We sought the biaxial strain in the (001) plane at which CdTe (zinc blende) had a volume per atom of 34.806 Å³, within 0.040 Å³, and answered the question with PBEsol in VASP 6.6.1. Calculations could be performed at 0, +1.2, +2.4 and +3.6 %, and at these settings alone.

The value obtained in the first run, at 0 %, was 34.216 Å³. Because stretching a crystal usually gives it more volume, and the value up to this point was too low, +2.4 % was taken as the next setting. It yielded 34.689 Å³. Since the last step had moved toward the target without reaching it, the search went on to +3.6 %. This gave 34.869 Å³. Although the target of 34.806 Å³ lay between the results of the adjacent settings +2.4 % and +3.6 %, neither result fell within the tolerance. +3.6 % came closest, giving 34.869 Å³. Interpolating linearly between the two results, the target would have been reached at about +3.2 %.